Task: find the biaxial strain in the (001) plane at which Cu2AgSn (Pmn2_1) has an in-plane stress of -1.4 GPa, give or take 0.2 GPa. Each run uses PBEsol in GPAW. Bear in mind that the runs are limited to -1, -0.5, +0.5 and +1 %.

A first calculation at -0.5 % gives -0.8 GPa.
So far the value is too high. Since more stretching needs more tensile stress, the search moves to -1 %. The result is -1.4 GPa.
This is within the tolerance, so the search ends.